For LiH (rock salt), we search for the share of Li replaced by Na that gives a longitudinal speed of sound of 6.72 km/s within 0.20 km/s. The calculations use PBEsol in VASP. Only the settings 0, 25, 75 and 100 % are open to calculation.

The first run, at 0 %, gives 10.78 km/s. A first result above the target at the outermost setting leaves only one direction open. The search therefore turns to 25 % and finds 8.66 km/s. The result approaches the target but does not reach it. A run further on, at 100 %, gives 5.95 km/s. A straight line through the two latest results crosses the target near 79 %. We therefore calculate at 75 %, the nearest setting, and get 6.60 km/s. With this value inside the tolerance, no further run is needed.